For VO (R-3m), the strain along [0001] under uniaxial stress is sought at which the uniaxial stress comes to 1.0 GPa, with a tolerance of 0.2 GPa. The runs are PBE calculations performed in VASP 6.6.1. Runs can be performed at -1, -0.5, +0.5 and +1 % and at no other settings.

A first calculation at -0.5 % gives -1.0 GPa. The current value is too low. It is known that more stretching needs more tensile stress. The search therefore moves to +1 %, which yields 1.9 GPa. A linear estimate from the last two runs gives about +0.53 %. Since +0.5 % is the nearest available setting, it is used next, yielding 1.0 GPa. The result is within the tolerance, so the search is complete after three runs.

For reference, the runs described above are tabulated below in the sequence in which they were carried out.

```json
[
  {"strain (%)": -0.5, "uniaxial stress (GPa)": -1.0},
  {"strain (%)": 1, "uniaxial stress (GPa)": 1.9},
  {"strain (%)": 0.5, "uniaxial stress (GPa)": 1.0}
]
```